**Choosing the strain along [001] under uniaxial stress that gives CaCO3 (Pnma) a wanted uniaxial stress**

At which strain along [001] under uniaxial stress does the uniaxial stress of CaCO3 (Pnma) come to -0.73 GPa, within 0.08 GPa? This is answered with calculations in VASP 6.6.1, using PBE. The only settings that can be computed are -2, -1, +1 and +2 %.

The search starts at +2 %. The result is 0.83 GPa. The last value was too high. It is known that more stretching needs more tensile stress. We therefore try +1 %. With this setting the result is 0.41 GPa. The last two runs define a straight line. That line meets the target at about -1.7 %. The next run is at the nearest available setting, -2 %, and gives -0.76 GPa. With -0.76 GPa at -2 %, the target is met. The search took three runs.